Sought: the biaxial strain in the (0001) plane at which Ti4CrN3 (P6_3/mmc) has a volume per atom of 11.207 Å³, within 0.020 Å³. Calculated with PET-OMat-S in UPET. The available settings are limited to -1, -0.5, 0, +0.5 and +1 %.

First run at 0 %: 11.128 Å³.

So far the result is too low, and because stretching a crystal usually gives it more volume, the search moves to +0.5 %: 11.208 Å³.

That is close enough to the target, so the search stops here.